**Which biaxial strain in the (001) plane gives Sr2CaF6 (Immm) the wanted volume per atom**

The volume per atom of Sr2CaF6 (Immm) is to be brought to 15.71 Å³ (tolerance 0.03 Å³) by varying the biaxial strain in the (001) plane. Each run uses PBEsol in VASP. Runs can be set up at 0, +1.2, +2.4 and +3.6 %. Intermediate settings are not possible.

Initial setting 0 %. Result: 15.08 Å³. The value is too low. Stretching a crystal usually gives it more volume, so the search moves to +2.4 %, which gives 15.50 Å³. Straight-line estimate: +3.6 %. Next run at the nearest available setting, +3.6 %. Result 15.72 Å³. The target was 15.71 Å³, and this result is within tolerance. Done.